This section determines the strain along [0001] under uniaxial stress for which BaBiO3 (R-3) attains a volume per atom of 16.210 Å³, to within 0.010 Å³, using HSE06 calculations in VASP. The calculations are possible at the settings -3, -2, -1 and 0 % and at no others.

The search begins at 0 %, where the result is 16.442 Å³. Stretching a crystal usually gives it more volume, as is known from physics. With the current value too high, this fixes the side on which the next setting lies, and -1 % was therefore run. Its result was 16.363 Å³. A linear estimate from the last two points puts the target at roughly -2.9 %. The next run is therefore made at -3 %, the nearest available setting, and gives 16.206 Å³. With this result the target of 16.210 Å³ is met within the tolerance, and the search ends.